**How the biaxial strain in the (001) plane can be chosen to give TiNbSi4 (Pmma) a set mean nearest-neighbour distance**

For TiNbSi4 (Pmma), we look for the biaxial strain in the (001) plane that brings the mean nearest-neighbour distance to 2.4444 Å, allowing a deviation of 0.0040 Å, and we do so by running r2SCAN calculations in VASP 6.6.1. The only settings at which we can run the calculation are -4.5, -3, -1.5 and 0 %.

Starting at 0 %, we obtain 2.5018 Å. To correct a value that is too high, we use the fact that stretching a crystal usually moves its atoms apart. It points to -3 % as the next setting, for which we find 2.4459 Å. The result therefore lies close enough to the target of 2.4444 Å, and we stop after two runs.